We seek the shear strain between [110] and [001] at which the minimum direct gap of C (diamond) comes to 5.3 eV, within 0.1 eV. Each run is a calculation with PBEsol in Quantum ESPRESSO. The settings open to calculation are 0, +1.5, +3 and +4.5 %.

A first calculation at 0 % gives 5.6 eV. The opening run sat at one end of the range of settings. Its value is too high. This leaves only the settings on one side. The search continues with +3 %, which yields 5.1 eV.

A straight line through the last two runs reaches the target at about +1.8 %. The nearest available setting is +1.5 %, and it gives 5.3 eV. With this result the target is met within the tolerance. In total the search took three runs.